Which of the crystals that contain silicon meets a set volume per atom

The target was a volume per atom of 14.44 Å³, within 0.20 Å³, among 8 crystals that contain silicon. Calculations used PBE+U in VASP, one candidate at a time.

The candidates and their known mean atomic masses are listed below.

\begin{tabular}{lrr}
\hline
candidate & structure & mean atomic mass (u) \\
\hline
SrMnSiO4 & P2\_12\_12\_1 & 33.52 \\
Rb2Ni2Si2O7 & P-31m & 35.11 \\
EuAu2RhSi2 & Cmmm & 117.50 \\
Gd2Pd7Si3 & P6/mmm & 95.31 \\
VInSi2O6 & C2/c & 31.79 \\
Li2MnSi2O6 & C2/c & 20.09 \\
CsCoSi3O8 & C2 & 31.08 \\
Eu2Co4Si3Ge & P4mm & 69.65 \\
\hline
\end{tabular}

Earlier results for crystals that contain silicon showed that those with a higher mean atomic mass mostly had a larger volume per atom. This trend guided the choice of candidates.

For EuAu2RhSi2, the first candidate, the result was 18.81 Å³. The result lay above the target. The next candidate, Eu2Co4Si3Ge, had a lower mean atomic mass (69.65 u) and gave 16.27 Å³. From the last two points, a straight line gave about 35.18 u for the mean atomic mass at the target. Rb2Ni2Si2O7, with 35.11 u, was nearest among those left and gave 12.08 Å³. Search outcome: no match after three runs. Expected mean atomic mass of the wanted crystal, from the data and the search rule: 35.11 u to 69.65 u. Untried candidates in that range: none. Closest result: Eu2Co4Si3Ge, 16.27 Å³.